Screening of films that contain rubidium for a target electron affinity

Which of 10 films that contain rubidium has an electron affinity of 0.642 eV, within 0.100 eV, is determined by calculating the electron affinity for one candidate at a time with HSE06@PBE in GPAW. The crystal structures had been relaxed beforehand with PBE.

Values of band gap from earlier calculations are available for all candidates. They are given below.

```
candidate            crystal structure                     film  band gap (eV)
RbF(001)                     rock salt                   14.4 Å          6.759
RbAu(110)                    CsCl type                   17.8 Å          0.980
Rb2S(111)                            –   9 Å, Rb at the surface          2.580
CsRbF2(11-20)                     R-3m                    4.2 Å          6.317
Rb2S3(100)                      Cmc2_1                    7.6 Å          2.686
RbKGeF6(11-20)                    P3m1                   11.7 Å          7.599
CsRbPtCl6(110)                   F-43m                    7.4 Å          3.575
Cs3RbAg2Au6Se6(010)                  –  11 Å, Ag at the surface          1.905
Rb2KI3(001)                          –  11 Å, Rb at the surface          4.801
RbH(001)                     rock salt                   12.1 Å          3.590
```

Among films that contain rubidium, a larger band gap has mostly gone with a smaller electron affinity in earlier results. The choice of candidate is guided by this.

Calculation of the first candidate, CsRbF2(11-20), yields 0.801 eV.

As the last value lies above the target, RbF(001), with a larger band gap of 6.759 eV, follows. It yields 0.683 eV.

This is the crystal that was looked for. The search is concluded after two runs.